The task is to find the thickness of a film with (110) faces at which ZnS (zinc blende) has a surface energy of 0.545 J/m², within 0.002 J/m², using PET-MAD-S 1.6 in UPET 0.3.1. Calculations are available only at the following settings: 3.8, 7.6, 11.4 and 15.2 Å.

Starting at 11.4 Å, the value comes out as 0.551 J/m².

The value is too high. With only one run the direction is unknown, so a second run follows at 7.6 Å, giving 0.545 J/m². The value falls inside the tolerance around the target, 0.545 J/m², and the search ends.